Matching a wanted effective electron mass among crystals of four elements

We have 10 crystals of four elements and want one with an effective electron mass of 0.76 mₑ, allowing 0.03 mₑ. Calculations with PBE in GPAW are made for one candidate at a time. The crystal structures used here had been relaxed beforehand with PBEsol.

The band gap of each candidate is known from earlier calculations and is listed below.

```
candidate	structure	band gap (eV)
BaSrCdO3	Imm2	0.77
MgZnH3F	Amm2	1.68
ScAlGa2Se6	R3	0.80
YScH6O6	P-6	4.27
ZnCdW2O8	P2	2.91
Sc2Al3GaN6	Cm	3.02
GePbTeS	R3m	0.46
ZnCdSeS	Pmm2	1.02
KYHg2Cl8	Cm	2.12
Hf2SiGeO8	Cmm2	2.66
```

Earlier results for crystals of four elements show that those with a larger band gap mostly have a larger effective electron mass. We use this to guide the choice.

The search opens with Hf2SiGeO8. Its effective electron mass is 0.62 mₑ.

Since we are below the target, we choose a crystal with a larger band gap. Sc2Al3GaN6, at 3.02 eV, gives 0.78 mₑ.

This crystal meets the requirement, which completes the search.